Which of 13 films that contain aluminium has a minimum direct gap of 0.94 eV, to within 0.08 eV? Calculations with PBEsol in GPAW 26.7.0, one candidate at a time, answer this. From previous calculations, the mean nearest-neighbour distance of each candidate is as follows.

```
candidate         crystal structure    film  mean nearest-neighbour distance (Å)
YAlO3(11-20)                   R-3c   5.3 Å                               1.9161
Al2In3SbAs4(010)                 Cm   6.4 Å                               2.5448
AlIn2AsP2(11-20)               P3m1   6.1 Å                               2.4606
Al3AsPN(11-20)                 P3m1   7.3 Å                               2.1129
AlN(110)                zinc blende   7.7 Å                               1.8481
AlBAs2(11-20)                   R3m   9.2 Å                               2.1499
AlIn4As3P2(100)                  C2  14.0 Å                               2.5120
Al4SbAs2P(010)                   Cm  10.2 Å                               2.4253
CaAl2Si2(11-20)               P-3m1   8.3 Å                               2.5695
Al2B3P5(010)                     Cm   3.4 Å                               1.9628
AlGa2As3(010)                  Imm2  12.1 Å                               2.4478
SrAl2Si2(11-20)               P-3m1   4.2 Å                               2.5868
AlInSe3(11-20)                  R3c   6.6 Å                               2.4704
```

The choice is guided by earlier results for films that contain aluminium, in which candidates with a larger mean nearest-neighbour distance mostly have a smaller minimum direct gap. For CaAl2Si2(11-20), the first candidate, the calculated minimum direct gap is 0.82 eV. The value falls short of the target, which points to a smaller mean nearest-neighbour distance. The next candidate is AlIn4As3P2(100), with 2.5120 Å, giving 0.99 eV. This is the crystal we were looking for, so the search ends here.